The aim was to identify, among 10 crystals of space group P-4, a crystal whose density equals 6.5 g/cm³ to within 0.1 g/cm³. Calculations at the PBEsol level were run with VASP for one candidate at a time.

The mean atomic mass was available for every candidate in advance and is tabulated below.

| candidate | mean atomic mass (u) |
|---|---|
| ZnCu2SnSe2S2 | 66.7 |
| Si3SnSe8 | 69.6 |
| TlCuSeS | 94.7 |
| InCuSeS | 72.3 |
| ZrSnSe2S2 | 72.0 |
| AlCuTeS | 62.5 |
| GaBP2O8 | 22.5 |
| TiSi3O8 | 21.7 |
| AlGaAg2Se2S2 | 66.8 |
| Ti3SnTe8 | 106.9 |

Since, for crystals of space group P-4, a higher mean atomic mass has mostly been accompanied by a higher density in earlier results, candidates are chosen with this in view.

For ZrSnSe2S2, calculated first, the result was 4.1 g/cm³.

A result below the target was obtained, so Ti3SnTe8 was selected, having a higher mean atomic mass of 106.9 u. The calculation gave 6.5 g/cm³.

This crystal is therefore the one that was sought, and the search is ended.